### Which of the crystals that contain arsenic has the wanted shear modulus

Among 11 crystals that contain arsenic, one is sought whose shear modulus lies within 3.00 GPa of 85.66 GPa. Candidates are calculated one after the other, using PBE in CP2K.

Earlier calculations provide these values of the volume per atom:

| candidate | volume per atom (Å³) |
|---|---|
| Al2GaSb2As (Imm2) | 28.092 |
| In2AsP (P3m1) | 28.256 |
| CdGeAs2 (I-42d) | 26.530 |
| GaIn2As2P (Imm2) | 26.664 |
| InAs (wurtzite) | 29.837 |
| Na4NbSbAs4 (I222) | 29.485 |
| AlB2AsP2 (P3m1) | 15.426 |
| InSbAsN (P3m1) | 23.804 |
| Al4As3P (Amm2) | 22.956 |
| Cs2AgAsCl6 (Fm-3m) | 29.740 |
| PtAs2 (Pa-3) | 18.647 |

The choice is guided by earlier results for crystals that contain arsenic. In these, a larger volume per atom mostly comes with a lower shear modulus.

First candidate: InSbAsN, with a shear modulus of 18.92 GPa. Too low. AlB2AsP2 is chosen next for its smaller volume per atom of 15.426 Å³. The result is 86.83 GPa. This crystal is the one sought. The search ends.